We searched for the biaxial strain in the (0001) plane that brought the band gap of YScAlN3 (P3m1) to 0.257 eV, within 0.005 eV, using RPBE calculations performed with PySCF 2.15.1. All crystal structures had been relaxed with PBEsol before these calculations. The grid of settings comprised -3, -2, -1 and 0 % only.

A first calculation was made at 0 % and gave 0.357 eV. Since the result from the extreme setting used first was too high, all remaining candidates lay on one side of it. The run with −2 % followed and yielded 0.296 eV. The straight line through the previous two runs crossed the target at about −3.3 %. At −3 %, the setting nearest to this, the value was 0.257 eV. This lay close enough to the target of 0.257 eV, and the search stopped after three runs.